At which biaxial strain in the (001) plane does the volume per atom of CdF2 (fluorite) come to 13.583 Å³, within 0.020 Å³? Calculations with MS2 in VASP 6.6.1 answer this. Calculations can be run only at the following settings: 0, +0.8, +1.6 and +2.4 %.

We start at 0 %, which gives 13.181 Å³. With the result too low, the choice of the next setting follows from the fact that stretching a crystal usually gives it more volume. Running +1.6 % gives 13.442 Å³. The straight line through the last two points crosses the target at about +2.46 %. Running at +2.4 %, the closest available setting, gives 13.575 Å³. This is within the tolerance, so the search ends here after three runs.